The task: find the biaxial strain in the (100) plane at which W2MoSi6 (C222) has an in-plane stress of -8.3 GPa, to within 0.7 GPa. We compute with PET-MAD-S 1.6 in UPET. Only -1.6, -0.8, +0.8 and +1.6 % are available as settings for the runs.

The first run, at -0.8 %, gives -3.8 GPa. We know that more stretching needs more tensile stress. With the current value too high, this points to -1.6 %, which yields -8.0 GPa. With this run the target -8.3 GPa is met within the tolerance. The search is complete after two runs.